Search among 10 crystals that contain hafnium for a band gap of 4.037 eV within 0.200 eV, calculating one candidate at a time with LDA in GPAW. The mean nearest-neighbour distance of each candidate is known from earlier calculations.

```
candidate,mean nearest-neighbour distance (Å)
Hf2BC (R-3m),2.31
SrHfO3 (I4/mcm),2.16
BaHf2PbO6 (Amm2),2.14
ZrHfC2 (R-3m),2.30
HfTe2 (CdI2 type),2.83
HfSiC2 (P-4m2),1.98
BaSrHf2O6 (Amm2),2.21
Zr3HfO8 (C222),2.04
MgHf2ZnO6 (R3),2.01
BaCaHf2O6 (P4/mmm),2.20
```

Earlier results for crystals that contain hafnium show that those with a larger mean nearest-neighbour distance mostly have a smaller band gap. This guides the choice.

The first candidate, BaSrHf2O6, gives 3.567 eV.

The value lies below the target, and a candidate with a smaller mean nearest-neighbour distance is taken: SrHfO3 (2.16 Å), which gives 4.096 eV.

4.096 eV for SrHfO3 meets the target of 4.037 eV, after two runs.